A target mean nearest-neighbour distance of 2.162 Å, with a tolerance of 0.002 Å, is set for TaMoN (P4/nmm). The required biaxial strain in the (110) plane is located by calculations with PBE in CP2K. Runs are possible only at the following settings: -2.25, -1.5, -0.75 and 0 %.

The search is started at -2.25 %, where 2.147 Å is obtained.

Because stretching a crystal usually moves its atoms apart, and the value so far is too low, the search was moved to -0.75 %. A value of 2.176 Å was found.

The last two runs, joined by a straight line, point to about -1.47 %. The nearest setting that can be used is -1.5 %, where 2.162 Å is found.

This is within the tolerance, and the search ends after three runs.